Which of 10 crystals that contain antimony has a volume per atom of 27.28 Å³, within 0.70 Å³? The volume per atom is calculated with PBE+D3(BJ) in the unnamed plane-wave code, one candidate at a time.

The mean atomic mass of each candidate, known beforehand, is listed below.

```json
[
  {"candidate": "B5SbP6", "structure": "Amm2", "mean atomic mass (u)": 30},
  {"candidate": "InSbTe3", "structure": "C2/m", "mean atomic mass (u)": 124},
  {"candidate": "Sb2O3", "structure": "Fdd2", "mean atomic mass (u)": 58},
  {"candidate": "SnSb2O4", "structure": "R-3m", "mean atomic mass (u)": 61},
  {"candidate": "Sb2As2Te3SeS2", "structure": "P-1", "mean atomic mass (u)": 92},
  {"candidate": "Sb4Te4SeS", "structure": "Pm", "mean atomic mass (u)": 111},
  {"candidate": "Sr2CaFe2Sb2O8", "structure": "I4/mmm", "mean atomic mass (u)": 47},
  {"candidate": "BiSbI", "structure": "Cm", "mean atomic mass (u)": 153},
  {"candidate": "InBi4SbTe9", "structure": "Cm", "mean atomic mass (u)": 148},
  {"candidate": "Bi2Sb4Te9", "structure": "Cm", "mean atomic mass (u)": 137}
]
```

Guide for the choice: in earlier results for crystals that contain antimony, the volume per atom was mostly larger where the mean atomic mass was higher.

1. Starting with Bi2Sb4Te9, the volume per atom comes out at 32.22 Å³.
2. Since that is too high, Sb4Te4SeS, with a lower mean atomic mass of 111 u, is next. Result: 29.63 Å³.
3. A straight line through the last two results puts the target at a mean atomic mass of about 87 u. Nearest among the rest is Sb2As2Te3SeS2 (92 u), which gives 26.27 Å³.

After three runs, the search ends without a match. The results so far and the search rule place the wanted mean atomic mass between 92 u and 111 u, but none of the untried candidates falls in that range. The closest result was that of Sb2As2Te3SeS2, at 26.27 Å³.